**The biaxial strain in the (001) plane at which Al6Cu2Ru (I4/mmm) reaches a given mean nearest-neighbour distance**

This part of the data set asks at which biaxial strain in the (001) plane the mean nearest-neighbour distance of Al6Cu2Ru (I4/mmm) reaches 2.4932 Å, within 0.0020 Å. The answer comes from calculations with PBEsol in VASP. The data set contains runs for -1.5, 0, +1.5 and +3 %, and for no other settings.

At +1.5 %, the first calculation gives 2.5030 Å.
Because stretching a crystal usually moves its atoms apart, a value that is too high tells us which side to search next. The next setting is 0 %, with a result of 2.4919 Å.
The run at 0 % gives 2.4919 Å, which meets the target of 2.4932 Å. In all, two runs were made.
For exactly 2.4932 Å, interpolation between the runs gives a setting of about +0.18 %.